### Which biaxial strain in the (001) plane gives the wanted band gap for SiGeSnN4 (Cm)

Target: a band gap of 1.221 eV for SiGeSnN4 (Cm), within 0.006 eV. The setting to vary is the biaxial strain in the (001) plane. All runs use PBE+D3(BJ) in CP2K 2026.2. Relaxation of the structures was done first, with PBEsol. Settings are fixed in advance. They are -1, -0.5, 0, +0.5 and +1 %, and runs are possible at these only.

At -1 %, the first calculation gives 1.282 eV. No setting lies past the one used first. That first value was too high. The search can therefore move in one direction only. It moves to -0.5 %, which gives 1.276 eV. The last step went the right way. It did not go far enough. The next run is at +0.5 %. It gives 1.225 eV. The target is met. The search ends here, after three runs.